The task is to find which of 12 crystals that contain germanium has a Debye temperature of 284 K, within 10 K. We calculate the Debye temperature one candidate at a time with MACE-MPA-0+D3(BJ) in MACE. We have the mean atomic mass for all candidates in advance, as listed here.

```
candidate    structure  mean atomic mass (u)
TiZn2GeO6           R3                  34.7
GeC3O8              C2                  19.7
TiSi2GeN4O2         P1                  26.5
Hf4Si3GeO16      P-43m                  47.0
HfSiGeSnO8          Pm                  43.8
Ge2SnN4         P2_1/m                  45.7
Mg2TiGeO6           R3                  26.5
ZrHfGe2O8        I-4m2                  45.2
Mg2SiGeN4          I-4                  25.7
Ca3GeO           Pm-3m                  41.8
Si2GeSnO8         Pmmm                  31.3
GeO2            P3_121                  34.9
```

For crystals that contain germanium, earlier results link a higher mean atomic mass to a lower Debye temperature in most cases, and the search follows this trend.

Starting with HfSiGeSnO8, we obtain 615 K. Too high. The next choice is Hf4Si3GeO16, with a higher mean atomic mass of 47.0 u, and it returns 282 K. That value meets the target, which identifies this crystal and ends the search.